**Searching crystals that contain gallium for a wanted transverse speed of sound**

Which of 12 crystals that contain gallium has a transverse speed of sound of 3.9 km/s, within 0.1 km/s? We calculate the transverse speed of sound with MACE-MPA-0 in MACE, one candidate at a time.

The table below gives the known mean atomic mass of each candidate.

| candidate | mean atomic mass (u) |
|---|---|
| GaAuTe2 (R3m) | 130.5 |
| GaIn2As3 (P3m1) | 87.4 |
| Al3GaP2N2 (Pm) | 30.1 |
| TaGaO4 (I4_1/amd) | 52.4 |
| GaCo (CsCl type) | 64.3 |
| Ta12Ga3Ge (Fm-3) | 153.3 |
| MgZnAl2Ga2O8 (Imm2) | 29.4 |
| GaAlAs2 (P3m1) | 61.6 |
| Al3Ga2InP6 (Pm) | 43.4 |
| LuGaO3 (R3) | 58.5 |
| Ga4Sb3As (P-43m) | 89.9 |
| ScGaIn2O6 (P-6m2) | 44.0 |

Earlier results for crystals that contain gallium link the two properties the opposite way: a higher mean atomic mass mostly comes with a lower transverse speed of sound. This holds for crystals that contain gallium, and we use it to guide the choice. We begin with Al3Ga2InP6 and get 3.5 km/s. The result is too low. We move to a lower mean atomic mass and take MgZnAl2Ga2O8 (29.4 u). It gives 4.2 km/s. A linear estimate through the last two points gives a mean atomic mass of about 35.4 u. Among the remaining crystals, Al3GaP2N2 is nearest (30.1 u). We get 3.8 km/s. The search is over after three runs: this crystal is the one we were looking for.